At which biaxial strain in the (0001) plane does the volume per atom of ScFeBi2O6 (R3) come to 12.84 Å³, to within 0.03 Å³? Calculations with PBEsol+U in SIESTA 5.4.2 are used to answer this. Calculations are available only at the following settings: -2, -1, 0, +1 and +2 %.

The first run, at 0 %, gives 12.97 Å³.
So far the result is too high. It is known that stretching a crystal usually gives it more volume. The search therefore moves to −2 %, which yields 12.70 Å³.
From the last two runs, a linear estimate puts the target at about −1.0 %. Of the settings available, −1 % lies closest, and there the result is 12.83 Å³.
The deviation from the target is within the tolerance, and the search stops here.